For ScInN2 (C2/m), we look for the share of In replaced by Al at which the band gap equals 0.657 eV within 0.050 eV. Each run uses LDA in VASP 6.6.1. We can run the calculation only at 0, 33.3, 66.7 and 100 %.

We start the search at 33.3 %, which gives 1.514 eV. The value exceeds the target, and one point alone gives no direction. We therefore run at 100 % and find 0.688 eV. The value falls within the tolerance, which concludes the search.